## On the minimum direct gap of crystals that contain nitrogen and the choice of a crystal with a set value

To find which of 12 crystals that contain nitrogen reaches a minimum direct gap of 1.331 eV to within 0.100 eV, candidates were calculated in turn using LDA as implemented in CP2K. The crystal structures used in these calculations had previously been relaxed with PBE. For all candidates, the mean atomic mass is known beforehand, as shown below.

```
candidate         mean atomic mass (u)
YAl2BN4 (P3m1)                   26.21
Mg2SiGeN4 (Pc)                   25.67
Ga2InN3 (P6_3mc)                 49.38
YAl2N3 (P-3m1)                   30.82
AlN (P6_3/mmc)                   20.49
Ga3InN4 (R3m)                    47.50
V3Al3N8 (R-3m)                   24.70
YInN2 (P4/nmm)                   57.94
Sc2GaInN4 (Pmm2)                 41.31
Sc2AlN3 (Immm)                   26.49
Ga3InN4 (P3m1)                   47.50
Sc3AlN4 (Pm)                     27.23
```

Earlier results for crystals that contain nitrogen show that those with a higher mean atomic mass mostly have a smaller minimum direct gap, and this trend guided the choice.

The initial candidate, YAl2BN4, has a calculated minimum direct gap of 1.988 eV. As the value is above the target, YAl2N3 is chosen next for its higher mean atomic mass of 30.82 u, and it gives 1.367 eV. Its result meets the target of 1.331 eV within the tolerance, which identifies it as the crystal sought.